**Finding the biaxial strain in the (0001) plane at which NbMoN2 (P-3m1) reaches a target mean nearest-neighbour distance**

Calculations with PBE in VASP 6.6.1 were used to determine the biaxial strain in the (0001) plane at which NbMoN2 (P-3m1) attains a mean nearest-neighbour distance of 2.192 Å, within 0.001 Å. Within this study, runs can be made at -0.8, 0, +0.8 and +1.6 % and at no other setting.

The first run, at 0 %, gives 2.199 Å.

At this stage the result was too high. It is known that stretching a crystal usually moves its atoms apart, so -0.8 % was chosen next, giving 2.192 Å. No further settings were tried, as this value falls within the tolerance. The search thus required two runs.